## Screening crystals that contain magnesium for a set effective electron mass

This search runs through 11 crystals that contain magnesium, one LDA calculation in GPAW 26.7.0 at a time, until an effective electron mass of 0.51 mₑ, within 0.02 mₑ, turns up. A prior relaxation with r2SCAN fixes the crystal structures used here. Earlier work has calculated the band gap for all candidates. The table lists them.

```
candidate,structure,band gap (eV)
Mg2TiGeO6,Cc,3.584
MgZnCd2O4,P1,0.486
NaLiMg2F6,Amm2,6.904
Mg3ZnCd4O8,P1,0.709
KMg2InS4,I-42m,2.071
Mg2InAgS4,I-42m,1.477
LiMg2InS4,I-42m,2.480
Mg3Zn3SeS5,P3m1,1.631
Mg2BeCd2HgSe6,Pm,0.887
Mg2BeCd2HgS6,Pm,1.435
Mg5Hg3SeS7,P3m1,0.562
```

For crystals that contain magnesium, earlier results link the two properties: where the band gap is larger, the effective electron mass is mostly larger too. That pattern steers the search. First up is Mg3ZnCd4O8, yielding 0.18 mₑ. Since the value lies below the target, we choose Mg2TiGeO6 for its larger band gap, 3.584 eV. Its result is 0.52 mₑ. Mg2TiGeO6 gives 0.52 mₑ, close enough to 0.51 mₑ, so we stop here.